For Si2SnO6 (C2), the biaxial strain in the (100) plane is varied until the volume per atom equals 13.7 Å³ within 0.1 Å³. Each run uses PBEsol in GPAW. Runs are possible only at the following settings: -2.4, -1.2, 0, +1.2 and +2.4 %.

Starting point: 0 %, with a result of 14.1 Å³. With the result too high, the search turns to the side indicated by physics: stretching a crystal usually gives it more volume. Accordingly, -2.4 % is run next and returns 13.7 Å³. The result matches 13.7 Å³ within the tolerance. The search ends here.